# Finding the strain along [100] under uniaxial stress that gives ScAlIn2N4 (Cm) a chosen density

My aim was to find the strain along [100] under uniaxial stress for which the density of ScAlIn2N4 (Cm) comes to 5.238 g/cm³ with an accuracy of 0.004 g/cm³. I did this with PET-OMat-S in UPET. Only -2, -1, 0, +1 and +2 % could be used as settings in my runs.

At 0 %, where I began, the value came out as 5.215 g/cm³. Because stretching a crystal usually lowers its density, and my value was too low, I tried −2 % next and obtained 5.260 g/cm³. A linear estimate from the last two runs put the target at about −1.0 %. I could not use that value exactly, so I ran −1 % instead and obtained 5.238 g/cm³. Because this result is within the tolerance of the target, I did not need any further runs.

Here are all the runs described above, in the order in which I carried them out.

```json
[
  {"strain (%)": 0, "density (g/cm³)": 5.215},
  {"strain (%)": -2, "density (g/cm³)": 5.260},
  {"strain (%)": -1, "density (g/cm³)": 5.238}
]
```